Using PBE in GPAW 26.7.0, we looked for the pressure at which the lattice parameter c of CdGeAsN (P3m1) comes to 6.337 Å, allowing a deviation of 0.004 Å. The available runs are restricted to 0, 1, 2 and 3 GPa, and intermediate settings were not computed.

At 1 GPa, the starting point, the result is 6.391 Å. It is known that pressure usually shortens the lattice parameters. As the value so far is too high, the search turned to 2 GPa, where the result was 6.364 Å.

The last two runs, joined by a straight line, suggest roughly 3.0 GPa, and the nearest setting we could use, 3 GPa, yields 6.339 Å. The target, 6.337 Å, is thus reached within the tolerance after three runs, and the search ends.